### Tuning the minimum direct gap of LaCo3B4O12 (R32) by biaxial strain in the (0001) plane

For LaCo3B4O12 (R32), the biaxial strain in the (0001) plane that gives a minimum direct gap of 0.67 eV, within 0.01 eV, is sought with PBEsol calculations in GPAW 26.7.0. Available settings for runs: 0, +1, +2 and +3 %, and none in between.

The first run, at 0 %, gives 0.71 eV. The first run used the extreme setting and gave a value that is too high, so only settings on one side remain. The next is +2 %, which gives 0.63 eV. A straight line through the last two runs reaches the target at about +1.0 %. The nearest available setting, +1 %, gives 0.67 eV. The result lies within tolerance, and the search is complete after three runs.